At which share of Mg replaced by Zn does the lattice parameter a of Mg4Te2SeS (Pm) come to 7.0629 Å? The tolerance is 0.0040 Å. Runs are done with PET-OMat-S in UPET. Calculations can be done for 0, 25, 50, 75 and 100 % and for no other settings.

First setting 50 %. The value comes out as 7.0234 Å.

This is too low. One run does not show which way to go, so a second run is made at 0 %. It gives 7.0605 Å. The target was 7.0629 Å. This result is within the tolerance. No further runs are needed.